# Screening crystals of space group Imma by band gap

To find which of 13 crystals of space group Imma has a band gap of 1.141 eV, within 0.200 eV, we run HSE06@PBE calculations in GPAW on one candidate at a time. The crystal structures were relaxed beforehand with another method, r2SCAN.

For guidance we use the mean atomic mass, which is known for all candidates:

| candidate | mean atomic mass (u) |
|---|---|
| Ca3SiSe | 45 |
| AgBiI4 | 137 |
| BaPbO3 | 79 |
| MgZnO2 | 30 |
| MgAlInO4 | 33 |
| MgAlGaO4 | 26 |
| Zn2SnO4 | 45 |
| BaSrCl2F2 | 56 |
| LiWBiO6 | 55 |
| LiMoBiO6 | 45 |
| LiWSbO6 | 45 |
| MgZnSnO4 | 39 |
| SnSeS | 77 |

Earlier results show a rule for crystals of space group Imma: if the mean atomic mass is higher, the band gap is mostly smaller. The choice follows this rule. First comes MgAlGaO4: 5.784 eV. Too high. We pick a crystal with a higher mean atomic mass, BaPbO3 (79 u), and get 0.480 eV. A linear estimate from the last two results points to a mean atomic mass near 72 u. The closest remaining candidate is SnSeS, at 77 u, which gives 1.098 eV. This crystal meets the target within the tolerance, and the search ends after three runs.